The task is to find which of 9 crystals that contain phosphorus has a Young's modulus of 394.59 GPa, within 5.00 GPa. The Young's modulus is calculated for one candidate at a time with PET-OMat-S in UPET 0.3.1.

Earlier calculations give the mean nearest-neighbour distance of each candidate, listed below.

| candidate | structure | mean nearest-neighbour distance (Å) |
|---|---|---|
| Au4As5P | Cm | 2.4310 |
| Ca6SbPN2 | P4/mmm | 2.5871 |
| MnCrP8 | C2 | 2.2224 |
| Al6Sb2As3P | C2 | 2.4960 |
| AlGa3In2P6 | Pm | 2.4141 |
| B4P3N | P-43m | 1.8008 |
| Al6SbP5 | P3m1 | 2.4066 |
| Si5GeP2N6 | Pm | 1.8225 |
| Pt2BiP3 | P2_1 | 2.3755 |

Earlier results for crystals that contain phosphorus show that those with a larger mean nearest-neighbour distance mostly have a lower Young's modulus. The search uses this to choose the next candidate.

First calculated is Au4As5P. Its Young's modulus comes out as 54.62 GPa. To raise the result, the search moves to a smaller mean nearest-neighbour distance, choosing Si5GeP2N6 (1.8225 Å). Its result is 180.31 GPa. Since the value is below the target, a crystal with a smaller mean nearest-neighbour distance is chosen next. This is B4P3N, at 1.8008 Å, and it gives 397.25 GPa. The search ends with B4P3N, whose result of 397.25 GPa meets the target.